The question here is which of 11 crystals of space group P-3m1 has a bulk modulus of 106 GPa, within 6 GPa, with the bulk modulus calculated for one candidate at a time at the PBEsol level in VASP.

The mean nearest-neighbour distance of each candidate is known from earlier calculations and is listed in the following table.

| candidate | mean nearest-neighbour distance (Å) |
|---|---|
| AgAuPd2Sn2 | 2.7308 |
| Y3Si2I | 2.8791 |
| Sr2CaBi2 | 3.3314 |
| V2C | 2.0060 |
| LaScAl2O6 | 1.9319 |
| Sc2InN3 | 2.2495 |
| SrGa2H2 | 1.8641 |
| MgPb2S3 | 2.7949 |
| Gd2O3 | 2.2990 |
| ZnBe2Cu3 | 2.3404 |
| CuAuGe2 | 2.5300 |

Since earlier results for crystals of space group P-3m1 show that those with a larger mean nearest-neighbour distance mostly have a lower bulk modulus, the mean nearest-neighbour distance of each candidate offered a guide to where its bulk modulus would lie.

Calculated first, Gd2O3 has a bulk modulus of 145 GPa. The value lies above the target, which points to a candidate whose mean nearest-neighbour distance is larger. For CuAuGe2, with 2.5300 Å, the result is 108 GPa. This value matches the target of 106 GPa within the tolerance, so this crystal is the one sought.